The target is a volume per atom of 14.588 Å³ (within 0.020 Å³) for WMoO6 (Amm2). Calculations with PET-OMat-S in UPET locate the required biaxial strain in the (001) plane. Within this study, simulations are restricted to -1.6, -0.8, 0, +0.8 and +1.6 %.

The first run, at -1.6 %, gives 14.132 Å³. At this stage the result is too low. It is known that stretching a crystal usually gives it more volume. The search therefore moves to 0 %, which yields 14.362 Å³. Following a straight line through the latest pair of runs points to roughly +1.57 %. The calculation at +1.6 % returns 14.595 Å³. This meets the target: at +1.6 %, the value is 14.595 Å³, after three runs.